Among 9 crystals of space group Imm2, one is sought whose minimum direct gap is 1.50 eV, within 0.04 eV. Each candidate is calculated in turn, using PBE in GPAW. The following table collects known values. It lists the volume per atom of each candidate, as found in earlier calculations.

\begin{tabular}{lr}
\hline
candidate & volume per atom (Å³) \\
\hline
SiGeSn2O8 & 10.73 \\
Si2Ge & 21.54 \\
Si2Sn & 25.12 \\
AlB2Sb3 & 21.75 \\
Si4GeSn & 23.31 \\
MgPb2SeS2 & 25.16 \\
SiGeC14 & 7.14 \\
ZrTiPb2O6 & 13.87 \\
Al3B2P5 & 16.88 \\
\hline
\end{tabular}

For crystals of space group Imm2, a larger volume per atom mostly goes with a smaller minimum direct gap. The search uses this as a guide.

The search begins with Al3B2P5, which gives 0.58 eV.

The value is too low. So the search moves to a smaller volume per atom. The next candidate is SiGeC14 (7.14 Å³), which gives 1.53 eV.

This crystal is the one sought. The search took two runs.